# Pressure needed for a given density in MoSi2 (Fddd)

The question here is at which pressure the density of MoSi2 (Fddd) reaches 6.18 g/cm³, within 0.01 g/cm³. It is answered with PBE calculations in the unnamed plane-wave code. For this question the available runs cover -2, -1, 0, 0.3, 0.7, 1.5, 5, 7.5 and 10 GPa only.

The opening run is made at 0 GPa and comes out at 6.21 g/cm³. So far the result is too high. It is known that pressure raises the density, so -2 GPa is the natural next step, and it gives 6.15 g/cm³. Taking a straight line through the previous two runs, the target falls at about -1.00 GPa, and the closest setting that can be used, -1 GPa, produces 6.18 g/cm³. The value is close enough to the target of 6.18 g/cm³, which ends the search after three runs.